We want the biaxial strain in the (001) plane at which Sr2ZnN2 (I4/mmm) has a volume per atom of 19.399 Å³. A deviation of up to 0.030 Å³ is acceptable. The calculations use PET-MAD-S 1.6 in UPET 0.3.1. Only the settings 0, +0.75, +1.5 and +2.25 % are open to us.

The first run, at 0 %, gives 18.918 Å³. At this point the value is too low. A known fact helps here: stretching a crystal usually gives it more volume. It points the search toward +0.75 %. The value for +0.75 % is 19.146 Å³. By a linear estimate, the target lies at about +1.58 %. The nearest setting available is +1.5 %, which yields 19.379 Å³. That result is close enough to the target of 19.399 Å³. The search stops here.